This section describes a search for the share of Nb replaced by Ta at which the calculated volume per atom of Nb3S2O2 (Pm) equals 16.248 Å³ within 0.005 Å³. All runs used PBEsol as implemented in SIESTA. Runs are available at 0, 16.7, 50, 83.3 and 100 % and at no other settings.

We began at 50 %, which yields 16.280 Å³.

The value exceeds the target. To establish the direction of change, we ran a second calculation at 83.3 %, which yields 16.276 Å³.

The last step went in the right direction but not far enough, so the next run was made further on, at 100 %. It gives 16.248 Å³.

This lies within the tolerance, and the search ends here.